We are looking for a crystal among 12 crystals that contain antimony whose band gap is 0.56 eV to within 0.10 eV. The band gap is calculated for one candidate after another, using HSE06@PBE in GPAW 26.7.0. Before these calculations, the structures had been relaxed with another method, r2SCAN+D3(BJ).

For each candidate we already know the mean atomic mass, as the following table shows.

```
candidate          mean atomic mass (u)
BiSbTe3 (P3m1)                      143
Sb4Te2Se3S (Cm)                     101
Bi5Sb3Se12 (Pm)                     118
Sb4Se3S3 (Pmc2_1)                    82
Sb4Te3Se3 (Cm)                      111
YSbI6 (R3)                          122
BiSbI6 (P312)                       137
BiSbTe3 (C2/m)                      143
Sb2O3 (Fd-3m)                        58
SbAsO4 (P2_1/m)                      43
AuSbP2Se6 (C2)                       85
BiSbS2I2 (Pmn2_1)                   108
```

Earlier results for crystals that contain antimony show that those with a higher mean atomic mass mostly have a smaller band gap. We used this to guide our choice of candidates.

We begin the search with Sb2O3 and obtain a band gap of 4.05 eV. That is too high. The next candidate should have a higher mean atomic mass, so we choose BiSbI6, with 137 u, and obtain 2.50 eV. This is too high, so we next take a crystal with a higher mean atomic mass: BiSbTe3 (P3m1), whose mean atomic mass is 143 u. It gives 0.52 eV. This crystal is therefore the one we set out to find, with 0.56 eV as the target, and no further candidates needed checking.